Target: a minimum direct gap of 1.523 eV, within 0.070 eV. Candidates: 12 crystals that contain phosphorus. Each is calculated in turn with optB88-vdW, using CP2K 2026.2. Already known for every candidate is its mean atomic mass:

```json
[
  {"candidate": "Sr2PCl", "structure": "R-3m", "mean atomic mass (u)": 60.42},
  {"candidate": "NaAg2PS4", "structure": "I-42m", "mean atomic mass (u)": 49.74},
  {"candidate": "PdP2", "structure": "C2/c", "mean atomic mass (u)": 56.12},
  {"candidate": "Na3PS4", "structure": "I-43m", "mean atomic mass (u)": 28.52},
  {"candidate": "Ba2PCl", "structure": "R-3m", "mean atomic mass (u)": 85.27},
  {"candidate": "Al3In2As3P2", "structure": "R3m", "mean atomic mass (u)": 59.73},
  {"candidate": "Al3AsP2", "structure": "P3m1", "mean atomic mass (u)": 36.30},
  {"candidate": "Ca2PCl", "structure": "R-3m", "mean atomic mass (u)": 36.65},
  {"candidate": "BP", "structure": "P-6m2", "mean atomic mass (u)": 20.89},
  {"candidate": "BP", "structure": "wurtzite", "mean atomic mass (u)": 20.89},
  {"candidate": "Ga4As3P", "structure": "P-43m", "mean atomic mass (u)": 66.83},
  {"candidate": "Sn2PF", "structure": "Pmn2_1", "mean atomic mass (u)": 71.85}
]
```

Since earlier results for crystals that contain phosphorus mostly pair a higher mean atomic mass with a smaller minimum direct gap, the search is guided by the mean atomic mass. First candidate: Sn2PF, with 1.101 eV. The value falls short of the target, so the choice moves to a lower mean atomic mass. Sr2PCl (60.42 u) gives 1.475 eV. This matches the target of 1.523 eV, so this crystal is the one sought. The search ends after two runs.